# Search among crystals that contain zinc for a specified elastic constant C11

For 12 crystals that contain zinc, the elastic constant C11 is computed one by one with SevenNet-l3i5 using SevenNet, until a value of 164.2 GPa within 5.0 GPa is found. Earlier calculations have given the formation energy for every candidate. These values are collected below.

| candidate | structure | formation energy (eV/atom) |
|---|---|---|
| Ca4ZnO5 | R-3m | -2.6019 |
| ZnCd5Se3S3 | P3m1 | -0.6255 |
| CaZn2Ga2 | P4/nmm | -0.3504 |
| Zn3CdSe2S2 | P3m1 | -0.6945 |
| MgZnSe2 | R3m | -0.9677 |
| Zn4SiSnO8 | F-43m | -1.6360 |
| MgZnO2 | R3m | -2.0239 |
| Zn4Te3Se | P3m1 | -0.5155 |
| ZnTe | wurtzite | -0.4761 |
| Mg2Zn2AgAu | P-6m2 | -0.2662 |
| CaZnCd2O4 | P3m1 | -1.5306 |
| ScZnInO4 | R3m | -2.1770 |

For crystals that contain zinc, a lower elastic constant C11 has mostly been found together with a higher formation energy in earlier results, and candidates are chosen on this basis.

The first crystal calculated is CaZn2Ga2, with an elastic constant C11 of 74.2 GPa. Too low a value calls for a lower formation energy, and Zn4SiSnO8, with -1.6360 eV/atom, is calculated next, yielding 181.4 GPa. A straight line through the last two results puts the target at a formation energy of about -1.4297 eV/atom. Of the candidates left, CaZnCd2O4 comes nearest, at -1.5306 eV/atom. It gives 122.4 GPa. On the basis of the results obtained and the rule by which the search was guided, the wanted crystal is expected to have a formation energy between -1.6360 eV/atom and -1.5306 eV/atom. No untried candidate falls within this range, and the search is therefore closed without a match. The closest result, 181.4 GPa, was obtained for Zn4SiSnO8.